Goal: find the strain along [0001] under uniaxial stress that brings the density of WMoN2 (P-3m1) to 12.478 g/cm³, give or take 0.005 g/cm³. Method: PBE, code: VASP. Calculations can be done at 0, +0.5, +1 and +1.5 %, and at no other setting.

Our first setting is +0.5 %. It gives 12.543 g/cm³. Our last value was too high, and since stretching a crystal usually lowers its density, we know where to look next. The run at +1.5 % gives 12.479 g/cm³. This is within the tolerance, and the search is complete after two runs.